The search covers 13 crystals with the rock-salt structure. The target is a maximum zone-centre phonon frequency without LO shift of 143.1 cm⁻¹ with a tolerance of 20.0 cm⁻¹, and each candidate is calculated singly with rSCAN in GPAW 26.7.0. Previous calculations have determined the volume per atom of all candidates. The table gives these results.

```
candidate	volume per atom (Å³)
PbSe	29.4
NaBr	26.3
PbS	26.5
YAs	24.6
TiC	10.1
SrS	27.5
TaC	11.1
LaAs	29.8
RbBr	41.3
SrSe	30.8
AlAs	18.2
SrTe	37.6
NbC	11.1
```

Earlier results for crystals with the rock-salt structure show that the volume per atom and the maximum zone-centre phonon frequency without LO shift mostly move in opposite directions. This trend guides the choice of candidates.

The first candidate is YAs. Its maximum zone-centre phonon frequency without LO shift comes out as 177.0 cm⁻¹. The target lies below this value. The next crystal should have a larger volume per atom, and NaBr, at 26.3 Å³, is chosen. Its result is 141.6 cm⁻¹. With this result the sought crystal is found. The search is complete.